### Which of the crystals that contain oxygen has the wanted maximum zone-centre phonon frequency without LO shift

Among 13 crystals that contain oxygen, which one reaches a maximum zone-centre phonon frequency without LO shift of 851.60 cm⁻¹, to within 20.00 cm⁻¹? Candidates are calculated one by one with PBEsol in Quantum ESPRESSO.

The mean nearest-neighbour distance of each candidate is known from earlier calculations and is listed below.

```
candidate	mean nearest-neighbour distance (Å)
HfSn3O8 (Cmmm)	2.0689
Li2ZrO3 (C2/c)	2.0748
TaNbO5 (Pmc2_1)	1.8556
SiGeO4 (I-4m2)	1.7958
AlTlO2 (Fd-3m)	2.1292
TaAgO3 (R-3c)	2.0666
Ca3CdO4 (Cmmm)	2.3576
TiO2 (rutile)	1.9430
ScAgO2 (I4_1/amd)	2.1206
BaCu2O2 (I4_1/amd)	1.9792
NaLaSO (P4/nmm)	2.5455
MgAs2O6 (P4_2/mnm)	1.8601
BaCa2PbO (P4/mmm)	2.7130
```

Earlier results for crystals that contain oxygen show that those with a larger mean nearest-neighbour distance mostly have a lower maximum zone-centre phonon frequency without LO shift. This guides the choice of the next candidate.

The calculation for HfSn3O8, the first candidate, gives 751.72 cm⁻¹. Since the value is too low, a smaller mean nearest-neighbour distance is needed. TiO2 has 1.9430 Å and gives 796.58 cm⁻¹. The result is below the target. I turn to a crystal with a smaller mean nearest-neighbour distance, MgAs2O6 (1.8601 Å), which gives 821.15 cm⁻¹. Below target. The next choice is SiGeO4, with a smaller mean nearest-neighbour distance of 1.7958 Å, giving 862.14 cm⁻¹. The search is complete after four runs, since this crystal is the one that was looked for.